The aim is to find a crystal among 10 point defects in crystals that contain silicon whose substitution energy is 1.62 eV, accurate to 0.20 eV. Candidates are run one at a time with PBEsol in the unnamed plane-wave code. Earlier calculations provide the change in volume per atom for every candidate, shown here.

| candidate | crystal structure | defect | change in volume (%) |
|---|---|---|---|
| VW2Si3Ge3 | Cm | Al-doped, cell of 27 atoms | 0.67 |
| PtIrSi2 | P2_1/m | Sb-doped, cell of 32 atoms | 2.09 |
| Zr2HfTiSi4 | Pm | Nb-doped, cell of 32 atoms | 0.07 |
| Ca2SiO4 | I4/mmm | S-doped, cell of 35 atoms | 6.03 |
| Si3CO8 | C2 | In-doped, cell of 48 atoms | 3.74 |
| Mg2Si | antifluorite | Ag-doped, cell of 48 atoms | -0.54 |
| MgCu2SiSe4 | Pmn2_1 | S-doped, cell of 32 atoms | -1.07 |
| InCuSiSe4 | I-4 | Ga-doped, cell of 35 atoms | -0.09 |
| Si3Ge | P3m1 | In-doped, cell of 64 atoms | 0.85 |
| LaRhSi | P2_13 | Ga-doped, cell of 24 atoms | 0.88 |

In earlier work on point defects in crystals that contain silicon, the substitution energy has generally been higher where the change in volume per atom is larger, so we pick candidates with that in mind. For Ag-doped Mg2Si, the first candidate, the calculated substitution energy is 0.55 eV. This is below the target, so we move to a crystal with a larger change in volume per atom, namely Al-doped VW2Si3Ge3 (0.67 %), which gives 0.33 eV. For Al-doped VW2Si3Ge3, the result moves away from the target, which the rule of thumb did not lead us to expect. Other factors besides the change in volume per atom must play a part, so the search goes on. Since the value is too low, a crystal with a larger change in volume per atom comes next. That is Sb-doped PtIrSi2, at 2.09 %, and it yields 1.72 eV. This crystal is the one sought, which ends the search after three runs.